The aim is to find the shear strain between [110] and [001] at which the band gap of GaAs (zinc blende) reaches 0.155 eV, within 0.010 eV. Calculations with PBEsol in GPAW 26.7.0 are used to answer this. Runs can be performed at 0, +2.25, +4.5 and +6.75 %, and at no settings in between.

A first calculation at 0 % returns 0.378 eV.
The opening run sat at one end of the available settings, and the value it produced was too high. The remaining candidates all lie on one side, so +2.25 % comes next. Its result is 0.289 eV.
The last step went in the right direction but not far enough, so the next run is at +4.5 %, further on. It gives 0.206 eV.
According to a straight line through the previous two runs, the target lies at about +5.9 %. At +6.75 %, the setting closest to this, the calculation gives 0.156 eV.
That value is close enough to the target of 0.155 eV, and no further runs are needed.

The following table gathers every run from the preceding description, in chronological order.

```
strain (%)  band gap (eV)
0                   0.378
2.25                0.289
4.5                 0.206
6.75                0.156
```